Using G0W0@r2SCAN in VASP 6.6.1, we search for the strain along [010] under uniaxial stress at which the band gap of GaInSeS2 (Cmc2_1) equals 2.48 eV within 0.01 eV. The structures used here had been relaxed with r2SCAN+D3(BJ). Calculations can be run at -2.25, -1.5, -0.75 and 0 % and at no other settings.

Run 1 at -0.75 % gives 2.55 eV. This is too high, and one run does not show which way to go, so a second run follows at 0 %. It gives 2.59 eV. A linear estimate from the last two runs puts the target near -2.06 %. We run at -2.25 %, the closest available setting, and get 2.48 eV. This is close enough to the target, and the search ends after three runs.